Calculations with GFN1-xTB in tblite 0.8.0 were used to find at which biaxial strain in the (010) plane the volume per atom of Ga2O3 (C2/m) came to 11.417 Å³, within 0.020 Å³. The available settings were limited to -1.5, -0.75, 0, +0.75 and +1.5 %, and no runs were made at other values.

The search began at 0 %, where the calculation gave 11.182 Å³.

+0.75 % was tried next and gave 11.300 Å³. It had been chosen because the value was too low and because stretching a crystal usually gives it more volume.

The straight line through the two most recent results crossed the target near +1.49 %. At +1.5 %, the nearest available setting, the result was 11.420 Å³.

This was within the tolerance, and the search ended.